## AlN (wurtzite): control of the volume per atom by variation of the biaxial strain in the (10-10) plane

The question addressed here is which biaxial strain in the (10-10) plane yields a volume per atom of 10.58 Å³ for AlN (wurtzite), within 0.02 Å³. It is answered by PBEsol calculations in VASP 6.6.1. Runs are possible at -1.6, -0.8, 0, +0.8 and +1.6 % only, and no other settings were considered.

The search is started at 0 %, which yields 10.46 Å³. Because stretching a crystal usually gives it more volume, and the current value is too low, the search was moved to +0.8 %. There, 10.57 Å³ was obtained. This is within the tolerance of the target, 10.58 Å³, and the search was ended after two runs.